Question: which of 13 films with (010) faces has an ionisation energy of 8.062 eV, within 0.100 eV? Ionisation energy was calculated one candidate at a time with HSE06 in VASP 6.6.1. Structures were not relaxed at this level but taken from a PBEsol relaxation.

Earlier calculations give the following band gaps for the candidates:

```
candidate	crystal structure	film	band gap (eV)
TiO2(010)	Pbcn	11.0 Å	4.11
Si2P2S(010)	Cmc2_1	12.5 Å	1.94
Cu2GeS3(010)	Cc	16.7 Å	1.41
Mg5ZnO6(010)	Cmmm	19.0 Å	3.95
RuAs2(010)	Pnnm	12.3 Å	0.90
Al3GaSb3P(010)	Cm	10.6 Å	1.10
V2O5(010)	Pmmn	17.3 Å	2.40
CsPbI3(010)	Pnma	9.5 Å	3.50
SiGeO4(010)	Cmmm	12.3 Å	3.94
Sc2Sb2Te5Se(010)	Cm	6.0 Å	0.94
Ge2SnTe2Se(010)	Cm	6.3 Å	0.60
Sn2Pb3Te3Se2(010)	Imm2	6.3 Å	1.08
SrCaH4(010)	–	14 Å, H at the surface	3.50
```

For films with (010) faces, previous results show a trend: larger band gap, mostly higher ionisation energy. The choice of candidates follows it. RuAs2(010) first: 5.554 eV. The result is too low. CsPbI3(010), whose band gap is 3.50 eV and so larger, gives 6.197 eV. Below target, so the next candidate has a larger band gap: TiO2(010) at 4.11 eV. It gives 8.126 eV. This crystal meets the target within the tolerance. Total: three runs.